## Finding the biaxial strain in the (0001) plane that gives ScAu2BiO4 (P-3m1) a chosen in-plane stress

At which biaxial strain in the (0001) plane does the in-plane stress of ScAu2BiO4 (P-3m1) reach 1.0 GPa, within 0.2 GPa? This section answers the question with AM05 calculations in SIESTA. Keep in mind that the settings are fixed in advance. Only -1.5, -0.75, +0.75 and +1.5 % can be used.

We start at -0.75 %. This gives -1.0 GPa. We know that more stretching needs more tensile stress. With the current value too low, this points to +1.5 % as the next setting, which gives 1.8 GPa. A linear estimate from the last two runs puts the target near +0.86 %. The nearest setting we can use is +0.75 %. It gives 0.9 GPa. This meets the tolerance, and the search finishes.

The following table shows each of the runs described above, in chronological order.

| strain (%) | in-plane stress (GPa) |
|---|---|
| -0.75 | -1.0 |
| 1.5 | 1.8 |
| 0.75 | 0.9 |